## Tuning the volume per atom of ZnO (rock salt) by share of Zn replaced by Mg

Target: volume per atom of 9.641 Å³ for ZnO (rock salt), within 0.030 Å³. Setting to vary: share of Zn replaced by Mg. Calculations with r2SCAN in VASP 6.6.1. The available settings are 0, 25, 50, 75 and 100 %. Nothing in between can be run.

Started at 0 %. Result: 9.773 Å³.

The value from the first run was too high. That run was already at an end of the available settings. So the search moves to the one side left. Next is 25 %, with 9.655 Å³.

This is within the tolerance of the target. The search ends.